At which shear strain between [1-100] and [11-20] does Al6CoCu2Ag (P3m1) reach a mean nearest-neighbour distance of 2.408 Å, within 0.001 Å? I worked this out with PBEsol calculations in VASP. For the setting itself, the options are limited to 0, +2.25, +4.5 and +6.75 %.

First I tried 0 % and got 2.422 Å. After the first result came back too high at an end of the range, the search could only go one way. +4.5 % was next in line and returned 2.413 Å. From a linear estimate through the last two runs, the target should be at about +7.0 %. At +6.75 %, the nearest available setting, the result was 2.408 Å. That was close enough, so the search ended after three runs.